# Matching a required transverse speed of sound within crystals of two elements

This memo covers a search through 16 crystals of two elements for a transverse speed of sound of 2.368 km/s, with a tolerance of 0.100 km/s. I run PET-OMat-S calculations in UPET on one candidate at a time. The mean atomic mass is already known for every candidate and is listed below.

```json
[
  {"candidate": "WN (NiAs type)", "mean atomic mass (u)": 98.92},
  {"candidate": "TiRu (CsCl type)", "mean atomic mass (u)": 74.47},
  {"candidate": "Co3Ni (Cu3Au type)", "mean atomic mass (u)": 58.87},
  {"candidate": "MoB (I4_1/amd)", "mean atomic mass (u)": 53.38},
  {"candidate": "VCu3 (P4/mmm)", "mean atomic mass (u)": 60.40},
  {"candidate": "Ru5Mo3 (R32)", "mean atomic mass (u)": 99.15},
  {"candidate": "Cu4Pt (R-3m)", "mean atomic mass (u)": 89.85},
  {"candidate": "Rh2B (Pnnm)", "mean atomic mass (u)": 72.21},
  {"candidate": "Co6W (I4/mmm)", "mean atomic mass (u)": 76.78},
  {"candidate": "AlAs (Pa-3)", "mean atomic mass (u)": 50.95},
  {"candidate": "Si7Ge3 (I-4m2)", "mean atomic mass (u)": 41.45},
  {"candidate": "La2Ag17 (R-3m)", "mean atomic mass (u)": 111.14},
  {"candidate": "MgO (zinc blende)", "mean atomic mass (u)": 20.15},
  {"candidate": "Al2Ru (Fddd)", "mean atomic mass (u)": 51.68},
  {"candidate": "Co5Pd3 (C2/m)", "mean atomic mass (u)": 76.74},
  {"candidate": "In2Ir (antifluorite)", "mean atomic mass (u)": 140.62}
]
```

Earlier results for crystals of two elements show that those with a higher mean atomic mass mostly have a lower transverse speed of sound. This relation guides the choice among the candidates.

The first calculation, for Ru5Mo3, gives a transverse speed of sound of 2.167 km/s. The value lies below the target, which points to a lower mean atomic mass. The next candidate is Cu4Pt, with 89.85 u, and it yields 2.299 km/s. The result meets the target value 2.368 km/s, so this is the crystal I was looking for.